Target formation energy: -0.751 eV/atom, within 0.100 eV/atom. Candidates: 13 crystals of space group Cmmm. Calculated one by one, MACE-MPA-0, MACE 0.3.16. Known from earlier runs: the mean nearest-neighbour distance of each candidate. See the table.

```
candidate   mean nearest-neighbour distance (Å)
FeNi2                                     2.502
NbRe                                      2.734
TiTaSe4                                   2.528
HfNb2Pb3O9                                2.229
InSbSe4                                   2.723
ZrSiGe2O8                                 1.881
Sr2CaTa3O9                                2.186
CeNi4Sn                                   2.545
Ca8Bi4SO                                  2.758
TiTaS4                                    2.400
La2TiAl3O9                                2.007
Ba3Ti2SnO9                                2.175
TiNbSe4                                   2.529
```

Among crystals of space group Cmmm, earlier results link a larger mean nearest-neighbour distance to a higher formation energy in most cases. The choice follows this.

NbRe first. Result: -0.143 eV/atom.

The value is too high. With a smaller mean nearest-neighbour distance of 2.529 Å, TiNbSe4 is next and gives -0.814 eV/atom.

This crystal is the one we wanted. Search done after two runs.